**Finding the share of S replaced by Se at which TaCu3S4 (P-43m) has the desired volume per atom**

This search concerns TaCu3S4 (P-43m): which share of S replaced by Se brings its volume per atom to 20.525 Å³, within 0.090 Å³? Each run is a calculation with PBEsol in VASP. Runs can be carried out at the following settings only: 0, 25, 50, 75 and 100 %.

At 100 %, the first calculation yields 21.971 Å³. Since the first run was made at an extreme setting and returned a value that was too high, the search can continue in one direction only. The next run used 75 % and gave 21.475 Å³.

Drawing a straight line through the last two results places the target at about 27 %. The run is made at 25 %, the nearest setting, and gives 20.517 Å³. This is within the tolerance, and the search ends here.

The following table gives every run described so far, in order of execution.

```
share replaced (%)	volume per atom (Å³)
100	21.971
75	21.475
25	20.517
```